## Finding the share of O replaced by S that gives PbO (Pbcm) a chosen formation energy

The question was at which share of O replaced by S the formation energy of PbO (Pbcm) reached -0.70 eV/atom, within 0.01 eV/atom. We answered it with rVV10 calculations in the unnamed plane-wave code. The available settings were 0, 25, 50, 75 and 100 %. No others could be used.

First we tried 50 %. That gave -0.82 eV/atom.

The result fell short. We needed a second point, so we ran at 0 %. The value was -1.23 eV/atom.

Fitting a straight line to the last two points gave about 65 %. At 75 %, the nearest available setting, the value was -0.73 eV/atom.

The result improved but did not reach the target. At 100 %, further along, we got -0.70 eV/atom.

The target was -0.70 eV/atom, and this result fell within the tolerance. The search ended.